Search over biaxial strain in the (001) plane for a prescribed maximum zone-centre phonon frequency without LO shift of SiO2 (rutile)

At which biaxial strain in the (001) plane does the maximum zone-centre phonon frequency without LO shift of SiO2 (rutile) come to 897 cm⁻¹ within 3 cm⁻¹? This was determined from a series of PBEsol calculations performed with the unnamed plane-wave code. Runs are available at -2, -1, 0, +1 and +2 % and at no other settings.

Starting at -2 %, we obtain 967 cm⁻¹. Since the first run was made at an extreme setting and the value obtained was too high, the remaining settings all lie on one side. Of these, 0 % is the next, and it gives 924 cm⁻¹. A linear estimate based on the last two points places the target near +1.3 %. We therefore ran at +1 %, the closest setting available, and obtained 905 cm⁻¹. As the value moved towards the target without reaching it, we went on to +2 %, where the result is 888 cm⁻¹. The search ends without a setting inside the tolerance. The results for +1 % and +2 %, which are neighbours in the list of available settings, bracket the target of 897 cm⁻¹. The nearer result is that for +1 %, namely 905 cm⁻¹, and a straight line between the two would meet the target at about +1.5 %.